Among 11 crystals of space group Cm, one with a maximum zone-centre phonon frequency without LO shift of 721.9 cm⁻¹ within 20.0 cm⁻¹ is sought. PBE calculations in the unnamed plane-wave code treat one candidate at a time. Known values of mean atomic mass for all candidates:

| candidate | mean atomic mass (u) |
|---|---|
| GaIn3N4 | 58.78 |
| AlIn2BN4 | 40.43 |
| W2MoN3 | 84.28 |
| GaAlN2 | 31.18 |
| GaIn5N6 | 60.66 |
| Ga3InN4 | 47.50 |
| TiSiC2 | 24.99 |
| Ga3InO6 | 42.00 |
| GaIn5As6 | 91.11 |
| ScGaIn2N4 | 50.04 |
| TaNb2P3 | 76.61 |

The candidates are crystals of space group Cm. Earlier results for crystals of space group Cm indicate that a higher mean atomic mass mostly comes with a lower maximum zone-centre phonon frequency without LO shift, and this guides which candidate is tried.

The search begins with GaIn5As6, whose maximum zone-centre phonon frequency without LO shift comes out at 222.1 cm⁻¹. The next candidate, AlIn2BN4, has a lower mean atomic mass of 40.43 u and gives 950.8 cm⁻¹. Linear estimate: a mean atomic mass of about 56.35 u. The nearest remaining candidate, GaIn3N4 (58.78 u), gives 580.7 cm⁻¹. The last two results, joined by a straight line, point to a mean atomic mass of about 51.78 u. Of the remaining crystals, ScGaIn2N4 (50.04 u) is nearest, with 614.4 cm⁻¹. Too low: the search moves to a lower mean atomic mass, choosing Ga3InO6 (42.00 u). The result is 714.8 cm⁻¹. The search stops here, since this crystal meets the target. Total: five runs.